# How biaxial strain in the (010) plane controls the maximum zone-centre phonon frequency without LO shift of W2MoSi6 (C222)

At what biaxial strain in the (010) plane does the maximum zone-centre phonon frequency without LO shift of W2MoSi6 (C222) reach 471.3 cm⁻¹, within 2.0 cm⁻¹? Calculations with PBEsol in GPAW 26.7.0 answer this. Only a limited set of settings is available. It consists of -3, -2, -1 and 0 %.

First try: -2 %. This gives 454.2 cm⁻¹. Too low, then. With one run, the direction is not yet clear. We try 0 % next and get 422.3 cm⁻¹.

The linear estimate from the last two runs is -3.1 %. Nearest to that is -3 %, which gives 471.6 cm⁻¹. This is within the tolerance. The search ends.